This protocol describes a search for the biaxial strain in the (0001) plane at which the mean nearest-neighbour distance of Ga3In3WO12 (R3) equals 1.9846 Å within 0.0008 Å. All runs use PET-OMat-S in UPET. The runs can only be carried out at the following settings: -2, -1, 0, +1 and +2 %.

We start at +1 % and obtain 1.9831 Å. Known from physics: stretching a crystal usually moves its atoms apart. With the current value too low, the search moves to +2 % and obtains 1.9850 Å. With this, the target of 1.9846 Å is met within the tolerance, and the search stops. An interpolation between the runs places the exact value of 1.9846 Å at about +1.79 %.